Out of 13 crystals of two elements, which one has a heat capacity at 300 K of 18.88 J/(K·mol of atoms), to within 0.20 J/(K·mol of atoms)? I calculated the candidates one by one with PET-OMAD-S in UPET 0.3.1.

From earlier calculations, the mean nearest-neighbour distance of each candidate is already known:

```
candidate            mean nearest-neighbour distance (Å)
ZrRh3 (Cu3Au type)                                  2.76
HfAl (Cmcm)                                         2.73
NbN (NiAs type)                                     2.19
CaGe2 (CdI2 type)                                   2.69
IrRu2 (CdI2 type)                                   2.65
TiBe (CsCl type)                                    2.52
LaPt2 (cubic Laves)                                 2.91
SnO2 (I4_1/amd)                                     2.06
ReW (CsCl type)                                     2.70
PdSb (NiAs type)                                    2.74
Pd3Ru (Cu3Au type)                                  2.72
MgAu (CsCl type)                                    2.82
PtRu2 (CdI2 type)                                   2.61
```

Among crystals of two elements, the earlier results show a trend: a larger mean nearest-neighbour distance mostly comes with a higher heat capacity at 300 K. This tells us where to look. Starting with ZrRh3, the calculated heat capacity at 300 K is 24.18 J/(K·mol of atoms). That is too high, so the next candidate should have a smaller mean nearest-neighbour distance: NbN, with 2.19 Å. It gives 18.86 J/(K·mol of atoms). With 18.86 J/(K·mol of atoms), NbN is within tolerance, and the search stops after two runs.